I want the share of Sb replaced by As at which AlGa2InSb4 (Pm) has a formation energy of -0.221 eV/atom, to within 0.009 eV/atom. The runs are r2SCAN calculations in the unnamed code. Runs are possible at 0, 25, 50, 75 and 100 % only, so I have to work with those points.

The first setting I try is 100 %. Result: -0.455 eV/atom. My first run was at one end of the range of settings, and its value came out too low. That leaves only settings on one side, so I ran 75 % next. It gives -0.391 eV/atom.

Taking the last two points as a straight line puts the target at roughly 9 %, so I go to 0 %, the nearest setting. It gives -0.217 eV/atom. This is close enough to -0.221 eV/atom, and the search ends.